# Search among crystals of space group Pm for a given effective electron mass

This section looks among 9 crystals of space group Pm for one whose effective electron mass lies within 0.1 mₑ of 1.6 mₑ. Each candidate was calculated in turn with PBE in VASP. For each candidate, the band gap was already available from earlier calculations. These values are as follows.

```
candidate	band gap (eV)
Cs2SnPbBr3Cl3	1.43
ScAl2InCd2O8	1.57
Al3InN4	2.00
Ca4SeS3O12	4.01
ZnCdSeS	0.83
ZrHfSi2Ge2N8	2.01
Mg4Zn4TeSe7	1.05
Zn2Al2GaInO8	1.82
Zr3Si4SnS2O14	1.67
```

Earlier results show a tendency among crystals of space group Pm: a larger band gap mostly goes with a larger effective electron mass. This served as a guide for the choice.

I began with Mg4Zn4TeSe7, which gave 0.1 mₑ. The value was too low. ZrHfSi2Ge2N8 has a larger band gap (2.01 eV) and gave 0.4 mₑ. This is too low, so I turned to a crystal with a larger band gap: Ca4SeS3O12, whose band gap is 4.01 eV. It gave 1.6 mₑ. That places the crystal within the tolerance, and the search among the candidates ended there.